**Tuning the density of Sr2NCl (R-3m) by biaxial strain in the (0001) plane**

For Sr2NCl (R-3m), the biaxial strain in the (0001) plane is sought that gives a density of 4.10 g/cm³ to within 0.01 g/cm³. Each setting is evaluated with PBEsol in SIESTA 5.4.2. Because the runs were restricted to -2, -1, 0, +1 and +2 %, intermediate settings are not considered here.

A first calculation is made at +2 % and gives 4.05 g/cm³.

Given that stretching a crystal usually lowers its density, and that the present value is too low, the setting 0 % follows. Its result is 4.16 g/cm³.

Drawing a straight line through the two most recent results puts the target near +1.1 %. The closest setting that can be used, +1 %, yields 4.10 g/cm³.

In total three runs were needed, as this result falls within the tolerance.